**Finding the pressure at which Sr2PtS2O2 (Imm2) reaches a target mean nearest-neighbour distance**

The question: at which pressure does the mean nearest-neighbour distance of Sr2PtS2O2 (Imm2) reach 2.245 Å, within 0.002 Å? We answer it with PBE calculations in SIESTA 5.4.2. Runs are possible only at 0, 3, 6 and 9 GPa.

At 0 GPa, the first run gives 2.293 Å. We try 6 GPa next, because the value is too high and pressure usually brings the atoms closer together. The run gives 2.259 Å.

Draw a straight line through the last two points. It hits the target near 8.5 GPa. The next run is at 9 GPa and gives 2.244 Å. This meets the target of 2.245 Å. The search took three runs.